Calculations with r2SCAN+D3(BJ) in VASP, performed for one candidate at a time, were used to find which of 14 crystals of three elements has a density of 4.2 g/cm³, within 0.2 g/cm³.

Known values of the mean atomic mass for all candidates are given in the following table.

| candidate | structure | mean atomic mass (u) |
|---|---|---|
| TaMoS4 | Cm | 68 |
| Sb2AsO2 | C2/m | 70 |
| Sn2TeSe3 | P-3m1 | 100 |
| TeSeO6 | C2 | 38 |
| Hg2TeO4 | P2/c | 85 |
| CuTe2I | P2_1/c | 111 |
| MgSiO3 | Cmcm | 20 |
| Ga5InSe9 | P31m | 78 |
| BiBrO | P4/nmm | 102 |
| Ca4CI4 | I4/mmm | 76 |
| Zn3CdCl8 | R-3m | 49 |
| Ga4In2Se9 | C2/m | 81 |
| Ba2SnO4 | I4/mmm | 65 |
| NbW3Te8 | Pm | 139 |

Among crystals of three elements, a higher mean atomic mass has mostly gone with a higher density in earlier results. The search was guided by this relation.

With Ga4In2Se9 as the first candidate, the density is 5.8 g/cm³. With the value above the target, we turned to TeSeO6, whose mean atomic mass is lower at 38 u, giving 5.0 g/cm³. Being too high, the value calls for a lower mean atomic mass. For MgSiO3, with 20 u, the result is 4.2 g/cm³. The search among crystals stopped here, with the sought crystal identified after three runs.